Target: a mean nearest-neighbour distance of 2.696 Å ± 0.003 Å for PtRh (R-3m), by adjusting the shear strain between [1-100] and [11-20]. Calculations: PET-OMAD-S, UPET 0.3.1. Only the settings 0, +1.2, +2.4 and +3.6 % are available for runs.

At 0 %, the calculation gives 2.717 Å.

+2.4 % is tried next and gives 2.691 Å. It was the only direction left, because the first run used an extreme setting and its value was too high.

The runs at 0 % and +2.4 % lie on either side of the target. A run at +1.2 % in between gives 2.705 Å.

Neither +1.2 % nor +2.4 % gives a result within the tolerance, although the target 2.696 Å lies between them and no setting lies in between. Of the two, +2.4 % is closer, with 2.691 Å. A linear estimate places the target at about +2.0 %.